Our target is a band gap of 1.98 eV, within 0.10 eV, among 12 films that contain aluminium. Candidates are calculated one at a time with PBE in Quantum ESPRESSO 7.5. We start from the mean nearest-neighbour distance values of the candidates, which earlier calculations have already provided.

| candidate | crystal structure | film | mean nearest-neighbour distance (Å) |
|---|---|---|---|
| Zr2HfAl3Ni3(010) | Amm2 | 5.9 Å | 2.544 |
| YAl3N4(100) | C2/m | 9.9 Å | 1.962 |
| Sc5AlN6(100) | C2/m | 13.4 Å | 2.161 |
| Al2Ni3Sb2(010) | Cm | 7.9 Å | 2.467 |
| AlNi2As(010) | Pmc2_1 | 11.4 Å | 2.356 |
| Sc2AlN3(001) | – | 14 Å, Al at the surface | 2.128 |
| LaAlO3(100) | I4/mcm | 8.1 Å | 1.979 |
| AlCu3(100) | Pmmn | 6.4 Å | 2.593 |
| ScAlO3(001) | C2/m | 19.2 Å | 1.928 |
| Al3Cu(111) | Cu3Au type | 6.8 Å | 2.716 |
| Al2GaInP4(010) | Cm | 9.9 Å | 2.383 |
| TiAlNi2(110) | Heusler | 4.2 Å | 2.407 |

For films that contain aluminium, earlier results indicate that the band gap is mostly smaller where the mean nearest-neighbour distance is larger. We rely on this when choosing candidates. The search starts with Al3Cu(111), which gives 0.00 eV. To bring the result up, we pick a crystal with a smaller mean nearest-neighbour distance, namely AlNi2As(010) (2.356 Å), and obtain 0.00 eV. Being below the target, this calls for a candidate with a smaller mean nearest-neighbour distance. YAl3N4(100), at 1.962 Å, gives 1.19 eV. The result falls short of the target, which points to a smaller mean nearest-neighbour distance. We therefore take ScAlO3(001) (1.928 Å) and obtain 3.89 eV. Our results, together with the rule that guided the search, narrow the mean nearest-neighbour distance of the wanted crystal to a window from 1.928 Å to 1.962 Å. No untried candidate lies in that window, so the search ends here after four runs. The closest result was 1.19 eV for YAl3N4(100).